### Finding the biaxial strain in the (0001) plane at which CdS (wurtzite) reaches a given volume per atom

Which biaxial strain in the (0001) plane gives CdS (wurtzite) a volume per atom of 25.01 Å³, to within 0.03 Å³? Calculations with Stillinger-Weber in LAMMPS are used to find out. Consider only 0, +0.5, +1 and +1.5 %, since runs at any other setting are not possible here.

A first calculation at +1 % gives 25.21 Å³. The value so far is too high. Since stretching a crystal usually gives it more volume, the next setting is 0 %. It gives 24.83 Å³. Drawing a straight line through the last two results puts the target near +0.47 %. The closest setting available is +0.5 %. It gives 25.02 Å³. This meets the target of 25.01 Å³ within the tolerance. The search ends after three runs.